What biaxial strain in its plane gives Ga4TeSeS2 (single layer) the effective hole mass we want?

We want the biaxial strain in its plane at which Ga4TeSeS2 (single layer) has an effective hole mass of 0.210 mₑ, to within 0.004 mₑ, and we find it with PBEsol calculations in GPAW. Only 0, +1, +2 and +4 % are available as settings for the runs.

To begin with, a run at 0 % gives 0.198 mₑ. The opening run sat at one end of the range of settings, and its value was too low. With only one direction left to explore, we move to +2 %, which produces 0.212 mₑ. With this result inside the tolerance, the search is complete after two runs.